The aim is a volume per atom of 15.78 Å³ for Ba2LaTaO6 (R-3), within 0.04 Å³. The biaxial strain in the (10-10) plane required is searched for with PBEsol in the unnamed code. No settings other than -2.4, -1.2, 0, +1.2 and +2.4 % were considered in the runs.

The first calculation, at 0 %, results in 15.86 Å³.

The result is too high, and stretching a crystal usually gives it more volume. The next setting is therefore -2.4 %, for which 15.46 Å³ is obtained.

The target lies between the results at -2.4 % and 0 %, so -1.2 %, which lies between them, is tried next. It gives 15.68 Å³.

The target of 15.78 Å³ falls between the results for -1.2 % and 0 %, which are adjacent settings, yet neither result is within the tolerance. 0 % comes closest, at 15.86 Å³. A straight line between the two results gives about -0.5 %.